The goal is the share of Si replaced by Ru at which SiO2 (rutile) has a mean nearest-neighbour distance of 1.803 Å, to within 0.004 Å. Each run uses PBEsol in VASP. The available settings are 0, 25, 50, 75 and 100 %. No others can be computed.

Start at 75 %. This gives 1.851 Å.

That is too high. One run does not show which way to go, so we try 50 %. This gives 1.804 Å.

The target is 1.803 Å, and this result lies within the tolerance. We stop here.